Among 11 crystals of space group R-3 that contain oxygen, we seek one whose band gap is 2.68 eV, to within 0.06 eV. Each candidate is calculated in turn with PBE+U, using SIESTA. The geometries were not optimized anew: they had been relaxed beforehand with PBEsol. The table below gives the mean atomic mass of every candidate, which is known beforehand.

| candidate | mean atomic mass (u) |
|---|---|
| ZrCdO3 | 50 |
| La2ScFeO6 | 47 |
| AlCoO3 | 27 |
| Li2TaAsO6 | 37 |
| Li2TaNbO6 | 38 |
| MnNiO3 | 32 |
| Li2TaSbO6 | 41 |
| Ba2LaTaO6 | 69 |
| TiMnO3 | 30 |
| CdTiO3 | 42 |
| Li2TaVO6 | 34 |

For crystals of space group R-3 that contain oxygen, earlier results indicate that the band gap is mostly larger where the mean atomic mass is higher. The choice of candidate is guided accordingly.

Starting with Li2TaNbO6, we obtain 2.78 eV.

As the result is too high, we proceed to Li2TaAsO6, whose mean atomic mass of 37 u is lower. The calculation gives 2.65 eV.

The value is within the tolerance of the target, and this crystal is the one sought.